Task: among 11 films with (11-20) faces, locate one whose ionisation energy lies within 0.050 eV of 4.754 eV. Each candidate gets its own revPBE calculation in GPAW. We take structures that were relaxed beforehand with PBEsol, not with the method of these calculations. For each candidate, the band gap is already known from earlier calculations. The table collects these values.

```
candidate        crystal structure             film  band gap (eV)
Zn4SeS3(11-20)                P3m1            3.8 Å          3.307
Al2GaP3(11-20)                P3m1            5.8 Å          0.435
MgZnO2(11-20)                 P3m1            8.2 Å          2.208
MgCd2AsP(11-20)               P3m1            4.2 Å          1.019
In3Sb2As(11-20)               P3m1            4.5 Å          1.321
Si2GeSn(11-20)                 R3m  6.1 Å, H-capped          1.546
Zn2TeS(11-20)                  R3m            8.1 Å          2.002
VInC2(11-20)                   R3m            6.8 Å          0.206
CsRbSnF6(11-20)               P3m1            9.3 Å          4.949
CdPbSeS(11-20)                 R3m            8.1 Å          1.319
ZnCdTeSe(11-20)               P3m1            6.4 Å          1.986
```

Earlier results for films with (11-20) faces show that those with a larger band gap mostly have a higher ionisation energy. This guides the choice of candidates.

1. We start with CsRbSnF6(11-20) and get 7.824 eV.
2. Above target, so a smaller band gap is next: MgCd2AsP(11-20) (1.019 eV) gives 4.776 eV.

This crystal fits 4.754 eV, so the search closes after two runs.